At which biaxial strain in the (110) plane does the maximum zone-centre phonon frequency without LO shift of KTi2PC (P4mm) come to 421.1 cm⁻¹, within 1.0 cm⁻¹? This is determined by calculations with MACE-MPA-0 in MACE 0.3.16. Only -2.25, -1.5, -0.75 and 0 % are available as settings for the runs.

The initial calculation is made at -1.5 % and returns 430.0 cm⁻¹.

Too high. With one point the trend is unknown, so -0.75 % is tried next, giving 420.8 cm⁻¹. This agrees with the target within tolerance, which ends the search.